We next determine the pressure that gives ZrPtGe (half-Heusler) a mean nearest-neighbour distance of 2.6349 Å, within 0.0030 Å, through a series of LDA calculations in GPAW 26.7.0. Runs are available at 0, 3, 6 and 12 GPa and at no other settings.

At 12 GPa, the starting point, the result is 2.5796 Å. The value so far is too low. Since pressure usually brings the atoms closer together, the next run moved to 3 GPa, which gave 2.6187 Å. The linear estimate based on the last two runs is about -0.7 GPa. Running at 0 GPa, the nearest setting on offer, gives 2.6338 Å. That result lies within the tolerance, and no further runs were needed. The search took three runs in total.